# Matching a target volume per atom within a set of crystals that contain tantalum

Search among 14 crystals that contain tantalum for a volume per atom of 16.47 Å³, within 0.50 Å³. Method: PBE in VASP, one candidate per run. The mean atomic mass of each candidate is already known:

| candidate | mean atomic mass (u) |
|---|---|
| TaH4 (F-43m) | 37.00 |
| Ta2C (P4/nmm) | 124.64 |
| TaAlO3 (R-3c) | 51.19 |
| TaRu2 (P6/mmm) | 127.70 |
| TaInS3 (I4/mcm) | 78.39 |
| LaTaO (P4/mmm) | 111.95 |
| Ta2Ag (cubic Laves) | 156.59 |
| TaF (P6/mmm) | 99.97 |
| Ta3Se (R-3c) | 155.46 |
| Ta2Al5 (C2/m) | 70.97 |
| Ta3Mo (I4/mmm) | 159.70 |
| TiTa2 (P6/mmm) | 136.59 |
| TaMnN2 (P-4m2) | 65.98 |
| TiTa (zinc blende) | 114.41 |

The choice relies on earlier results for crystals that contain tantalum: where the mean atomic mass is higher, the volume per atom is mostly larger.

The search begins with TaInS3, which gives 21.77 Å³. Too high. Next is TaH4, with the lower mean atomic mass of 37.00 u, giving 5.87 Å³. The last two results, joined by a straight line, place the target near a mean atomic mass of 64.59 u. TaMnN2, with 65.98 u, is closest of those left. Result: 12.79 Å³. From a straight line through the last two points, the target corresponds to a mean atomic mass of about 81.39 u. Ta2Al5, at 70.97 u, comes nearest among those left and yields 16.28 Å³. With a target of 16.47 Å³, this crystal meets the criterion, and no further crystals are needed.